Searching among crystals of three elements for a prescribed refractive index at 193 nm

We search 8 crystals of three elements for one with a refractive index at 193 nm of 0.90 to within 0.03, computing each candidate in turn with WC in Elk. All structures had been relaxed with HSE06 prior to these calculations.

Earlier calculations give the band gap of each candidate:

| candidate | structure | band gap (eV) |
|---|---|---|
| Mg3ZnS4 | P-43m | 2.788 |
| CaHF | half-Heusler | 4.536 |
| LaAlO3 | cubic perovskite | 3.459 |
| MgSiAs2 | I-42d | 1.120 |
| CaHF | P4_222 | 3.250 |
| CaHF | P-43m | 3.599 |
| Mg2ZnAs2 | P3m1 | 0.452 |
| CaHF | P4/nmm | 2.465 |

Among crystals of three elements, previous calculations indicate that those with a larger band gap tend to have a higher refractive index at 193 nm. The search uses this trend.

Starting with MgSiAs2, we obtain a refractive index at 193 nm of 1.29.

To lower the result, the search moves to a smaller band gap with Mg2ZnAs2 (0.452 eV), which gives 0.91.

No further candidates need to be examined, since this crystal meets the tolerance.